I looked for a crystal among 11 crystals of space group P6_3/mmc whose density is 12.4 g/cm³ to within 0.2 g/cm³, computing one at a time with vdW-DF-cx in SIESTA 5.4.2. The table gives the mean atomic mass, known beforehand for all candidates.

```
candidate  mean atomic mass (u)
SrCuSb                    90.98
MgCl2                     31.74
Sc2Ge                     54.18
Y2In                      97.54
Na3P                      24.99
BP                        20.89
Ru                       101.07
InCuO2                    52.59
ScAgO2                    46.21
Na3Sb                     47.68
Sc2Si                     39.33
```

Going by past results for crystals of space group P6_3/mmc, those with a higher mean atomic mass mostly show a higher density, and the candidate is chosen accordingly.

1. First candidate Na3Sb, result 2.6 g/cm³.
2. Fell short. Next, Ru, whose mean atomic mass is higher at 101.07 u, gives 12.4 g/cm³.

This crystal fits, so the search stops.